## Finding the wanted band gap among crystals that contain antimony

This exercise looks for a band gap of 0.36 eV, within 0.02 eV, among 8 crystals that contain antimony. Candidates are run one after the other with PW91 in Quantum ESPRESSO. These calculations start from structures relaxed with PBE.

The following table gives the known mean atomic mass for each candidate.

```
candidate,mean atomic mass (u)
Al2SbAs (R3m),62.7
Ga3InBiSb2P (Cm),100.9
Al4GaIn2Sb7 (Imm2),90.0
Ga4SbAsP2 (R3m),67.2
B4SbAsP2 (R3m),37.7
Al4SbAsP2 (R3m),45.8
CoSb3 (Im-3),106.1
In4SbAsP2 (R3m),89.7
```

Within crystals that contain antimony, earlier results show that the band gap is mostly smaller when the mean atomic mass is higher. Candidates are chosen with this in mind.

The search begins with Al4GaIn2Sb7, which gives 0.24 eV. The result falls short of the target. We pick a crystal with a lower mean atomic mass, Al2SbAs at 62.7 u, and obtain 0.37 eV. This crystal meets the target of 0.36 eV, and the search stops here.